The task is to find the pressure at which GeSe (rock salt) has a volume per atom of 21.3 Å³. A result within 0.1 Å³ counts. We use r2SCAN+rVV10 in VASP. The answer must come from the settings we can actually run. Those are 0, 1, 2 and 3 GPa, and only those.

We begin with a run at 0 GPa. It returns 21.9 Å³. We are too high at the moment. Recall that pressure lowers the volume per atom. This points us to 2 GPa, which gives 21.3 Å³. This is within the tolerance, and the search ends. In total we made two runs.